Which of 13 crystals that contain hafnium has a band gap of 2.12 eV, within 0.05 eV? Candidates are calculated one at a time with GLLB-SC in GPAW 26.7.0. Structure relaxation was done separately, with PBE+D3(BJ).

Candidates and their known mean atomic mass:

| candidate | structure | mean atomic mass (u) |
|---|---|---|
| Hf3SeS5 | Cm | 86.1 |
| HfSnSe4 | P-3m1 | 102.2 |
| HfSnO4 | P-3m1 | 60.2 |
| Hf3TeSe2S3 | P31m | 101.9 |
| ZrHfS4 | P-3m1 | 66.3 |
| HfS3 | P2_1/m | 68.7 |
| ZrHfSnSe6 | P3m1 | 95.8 |
| HfSnSe2S2 | P3m1 | 86.5 |
| HfSnS4 | P-3m1 | 70.9 |
| HfSn4S10 | P-3m1 | 64.9 |
| HfS2 | CdI2 type | 80.9 |
| Zr2Hf3S10 | C2/m | 69.2 |
| Hf3Se2S4 | C2/m | 91.3 |

Within crystals that contain hafnium, candidates with a higher mean atomic mass have mostly shown a smaller band gap in earlier results, which directs the selection.

Starting with HfSnO4, the result is 4.38 eV. Next, with a higher mean atomic mass: ZrHfSnSe6 (95.8 u), giving 0.77 eV. From a straight line through the last two runs, the target lies near a mean atomic mass of 82.5 u. HfS2 (80.9 u) is nearest among the rest and gives 1.81 eV. Next, with a lower mean atomic mass: HfSnS4 (70.9 u), giving 1.90 eV. Since the value is too low, the next candidate is ZrHfS4, whose mean atomic mass is lower (66.3 u). Result: 1.66 eV. The result for ZrHfS4 moved away from the target, against the rule of thumb, so mean atomic mass is not all that counts. The search continues. Since the value is too low, the next candidate is HfSn4S10, whose mean atomic mass is lower (64.9 u). Result: 2.10 eV. This crystal is the one sought, and the search ends.